The biaxial strain in the (10-10) plane at which the band gap of Mg2Zn2SeS3 (P3m1) reaches 1.64 eV, within 0.02 eV, is determined from PBEsol calculations performed with Quantum ESPRESSO. No settings other than 0, +0.8, +1.6 and +2.4 % were available for the calculations.

The search is started at 0 %, where 1.95 eV is obtained. The value from the first run at an extreme setting was found to be too high, which left settings on one side only. +0.8 % was taken next and gave 1.85 eV. From a straight line through the two most recent results, the target is expected at about +2.48 %. At +2.4 %, the nearest available setting, 1.63 eV is obtained. The result falls within the tolerance, and the search was terminated at this point.